Among 12 crystals of three elements, is there one whose Young's modulus comes to 98 GPa, within 10 GPa? The Young's modulus of each candidate is worked out in turn, using SevenNet-l3i5 in SevenNet 0.13.0.

The volume per atom of every candidate is known from earlier calculations and is listed here.

```
candidate	structure	volume per atom (Å³)
YCr2B6	Immm	9.20
Hg4SeS3	P3m1	28.04
Tl3BiSe3	R3m	32.92
In5As2P3	R3m	27.68
Ta6AgAu	Pm-3	18.15
Zn3TeO6	R3	11.25
TeSeO6	R-3	11.02
Y4PN3	Pm-3m	16.97
Ta2VN3	R32	10.37
Hg6Sb3As	R-3m	32.26
ZnCuO2	I4_1/amd	9.83
ZrGe3Sn4	P3m1	30.00
```

Previous results for crystals of three elements suggest a useful rule: where the volume per atom is larger, the Young's modulus is mostly lower. The search makes use of this.

1. First up is ZnCuO2: its Young's modulus comes out at 110 GPa.
2. Since the value is above the target, a crystal with a larger volume per atom comes next. TeSeO6, whose volume per atom is 11.02 Å³, yields 228 GPa.
3. TeSeO6 goes the wrong way, which shows that the volume per atom alone does not decide the outcome. The search continues. Since the value is above the target, a crystal with a larger volume per atom comes next. Ta6AgAu, whose volume per atom is 18.15 Å³, yields 102 GPa.

This is the crystal being sought, so the search ends here.